## Selection by band gap within a set of crystals of space group Pm

Among 12 crystals of space group Pm, which one has a band gap of 1.06 eV? The tolerance is 0.04 eV. Candidates are calculated one after another with HSE06@PBE in GPAW 26.7.0. The crystal structures were relaxed beforehand with rVV10.

The following table gives the mean atomic mass of all candidates. These values were available before the search.

```
candidate	mean atomic mass (u)
BiSbAs2O8	50.7
Ge4Te3S	88.2
Pt2SeSO2	88.9
Ge2Pb2TeSe2S	109.7
Ge4Sn4TeSe7	90.4
Ge2Sn2TeSe2S	87.5
Sn4TeSeS2	93.2
Ge3SnTe2Se2	93.7
GeSnTeSe	99.5
Ge2SnPbS4	74.9
ZnGeSn2O4	54.9
Sn4TeSeSO	91.2
```

Earlier results indicate a rule for crystals of space group Pm. Those with a higher mean atomic mass mostly show a smaller band gap. The search relies on this rule.

The first candidate is Ge3SnTe2Se2. Its band gap comes out as 0.86 eV. The value is below the target. The next candidate needs a lower mean atomic mass. Ge4Sn4TeSe7 has 90.4 u and gives 1.08 eV. This is the crystal that was looked for. No further candidates need to be checked.